**Picking a crystal from the crystals of four elements by its transverse speed of sound**

Goal: among 12 crystals of four elements, one with a transverse speed of sound of 3.5 km/s, within 0.1 km/s. I run PET-OMat-S in UPET on the candidates one after the other.

The volume per atom for every candidate is known from previous runs. Here they are:

```
candidate              volume per atom (Å³)
In2Ni6BiSb (Pmm2)                    16.257
Cd3Ge3B2C2 (P-6m2)                   15.952
MgSiSbAs (I2_12_12_1)                27.300
TiTaNb2Ni8 (R3m)                     12.849
TaWSi2C4 (P3m1)                      12.053
Ti2Ta2VN5 (P-6m2)                    10.065
TiAlCoAg (Pmmm)                      14.759
InNi3AuBi (P3m1)                     16.035
TaNbAsP (Imm2)                       16.861
ZrTiVC2 (R3m)                        12.608
LuAlNiRe (F-43m)                     15.940
BeCu2SnSe4 (Aem2)                    22.301
```

Earlier results for crystals of four elements show that those with a larger volume per atom mostly have a lower transverse speed of sound. I use this to choose the next candidate.

The first candidate is Cd3Ge3B2C2, and its transverse speed of sound comes out as 1.8 km/s.

Below target. Next candidate: Ti2Ta2VN5, volume per atom 10.065 Å³, which is smaller. It gives 4.6 km/s.

The linear estimate from the last two results is a volume per atom of about 12.378 Å³. The closest remaining candidate is ZrTiVC2, at 12.608 Å³, which gives 3.4 km/s.

That matches 3.5 km/s within tolerance, so I have my crystal.